Using the unnamed code with PBEsol, the bulk modulus is calculated for candidates from 11 crystals of space group Imm2, one at a time, until one reaches 49 GPa within 2 GPa. The volume per atom of each candidate is known from earlier calculations and is listed below.

```
candidate   volume per atom (Å³)
Cd4HgSe5                   28.27
Cd4HgS5                    24.83
Al3As2P                    22.01
TiTaSiC3                    9.83
In3As2P                    27.23
In5As4P                    27.61
Al2GaB2As5                 18.77
Hg3TeSeS                   29.42
MgCdHg3Te5                 34.21
Cd4HgTe5                   34.23
Be4CdSe4S                  18.21
```

For crystals of space group Imm2, previous results indicate that the bulk modulus is mostly lower where the volume per atom is larger, and the search makes use of this. The search starts with Al2GaB2As5, which gives 90 GPa. Since the result is above the target, Al3As2P is chosen next for its larger volume per atom of 22.01 Å³. Its result is 77 GPa. Linear estimate from the last two results: volume per atom about 28.99 Å³. Closest remaining candidate: Hg3TeSeS, at 29.42 Å³. Result: 50 GPa. With this the search is complete after three runs: this is the crystal required.